For KZnF3 (cubic perovskite), the strain along [001] under uniaxial stress is varied until the minimum direct gap comes to 5.48 eV within 0.01 eV, with each run calculated by PBEsol in VASP. We can run the calculations at -2, -1, 0, +1 and +2 %, and at no other settings.

Starting at 0 %, the calculation gives 5.45 eV. That is too low, and one run does not show which way to go, so a second run follows at +1 %. It gives 5.40 eV. Next, -1 % is chosen as the setting nearest to -0.6 %, where a straight line through the last two runs meets the target. It gives 5.48 eV. This lies within the tolerance, so the search ends here.